# Tuning the volume per atom of In2SbAs (R3m) by strain along [1-100] under uniaxial stress

The aim is to find the strain along [1-100] under uniaxial stress at which In2SbAs (R3m) has a volume per atom of 31.290 Å³, within 0.020 Å³. Method: PBEsol in VASP 6.6.1. Calculations can be done at -1, 0, +1 and +2 % and at no other setting.

At 0 % the result is 31.408 Å³. So far the result is too high. Because stretching a crystal usually gives it more volume, the search moves to -1 %, which gives 31.295 Å³. The result lies within the tolerance, so no further run is needed.